Which of 11 crystals of space group P-3m1 that contain phosphorus has a volume per atom of 43.17 Å³, within 0.20 Å³? We calculate the volume per atom one candidate at a time with PBE in the unnamed code. Known values of mean atomic mass for all candidates:

```
candidate  mean atomic mass (u)
B2P5                      25.21
Al5P2                     28.12
Ge3P2                     55.97
As2P3                     48.55
Ga2P3                     46.47
Cs2BaP2                   93.02
Ga3P2                     54.22
Ge2BiP3                   74.53
P3O2                      24.98
Sc3SbP2                   53.10
Sc4BP3                    35.44
```

Earlier results for crystals of space group P-3m1 that contain phosphorus show that those with a higher mean atomic mass mostly have a larger volume per atom. This guides the choice of candidates.

A first run on Ge3P2 yields 19.41 Å³.

Since the result falls short, the next pick has a higher mean atomic mass: Cs2BaP2 at 93.02 u, yielding 43.24 Å³.

The search is therefore over: this crystal meets 43.17 Å³.